Exercise: at which uniaxial strain along x does the band gap of TlBiS2 (R-3m) reach 0.43 eV, within 0.01 eV? Calculations with PBE in the unnamed plane-wave code answer this. The search is restricted to -3, -2.4, -1.8, -1.2, -0.6 and 0 %, since no other settings can be run.

Run 1, at 0 %, gives 0.50 eV.
Since the first run sat at the end of the range and came out too high, the search can move in one direction only. Step: -1.2 %, giving 0.48 eV.
Not far enough yet. The next run, further along at -1.8 %, gives 0.47 eV.
The last step pointed the right way but stopped short. At -2.4 %, further on, the result is 0.46 eV.
The last step went the right way but not far enough, so the next run is at -3 %, further on. It gives 0.42 eV.
Close enough to 0.43 eV, within the tolerance. Done.

The following table summarizes every run described above, in order.

```
strain (%)  band gap (eV)
0                    0.50
-1.2                 0.48
-1.8                 0.47
-2.4                 0.46
-3                   0.42
```